At which strain along [0001] under uniaxial stress does the mean nearest-neighbour distance of CaBe2As2 (P-3m1) come to 2.443 Å, within a tolerance of 0.003 Å? This is established through calculations with r2SCAN using VASP 6.6.1. The set of permitted settings comprises -2, -1, 0, +1 and +2 % and nothing beyond these.

At +1 %, the first run produces a value of 2.455 Å. It is known that stretching a crystal usually moves its atoms apart. As the value at this stage is too high, the search proceeds to 0 %, which gives 2.452 Å. According to a linear estimate from the last two runs, the target lies at about −3.0 %. The calculation is carried out at −2 %, the nearest available setting, and produces 2.426 Å. The last two runs, joined by a straight line, indicate the target at roughly −0.7 %. The closest setting that can be used is −1 %, where the result is 2.438 Å. No available setting reproduces the target of 2.443 Å within the tolerance. It lies between the results for the neighbouring settings −1 % and 0 %, of which −1 % comes closer, giving 2.438 Å. A straight line through the two results reaches the target at approximately −0.6 %.